At what share of Pt replaced by Pd does the density of YbPt5 (P6/mmm) come to 17.3 g/cm³, within a tolerance of 0.3 g/cm³? This is settled by calculations at the SevenNet-0 level in SevenNet 0.13.0. Calculations are, however, available only at 0, 20, 60, 80 and 100 %, so the answer must be drawn from these settings alone.

The calculation at 80 % returns 12.1 g/cm³. The result lies below the target, but one run cannot indicate the direction to move. A second run at 20 % gives 16.0 g/cm³. Since the previous step fell short, the setting is advanced to 0 %, where the result is 17.3 g/cm³. This falls within the tolerance, and the search concludes after three runs.

The runs described above are listed in the table below, in the order in which they were carried out.

```
share replaced (%)  density (g/cm³)
80                             12.1
20                             16.0
0                              17.3
```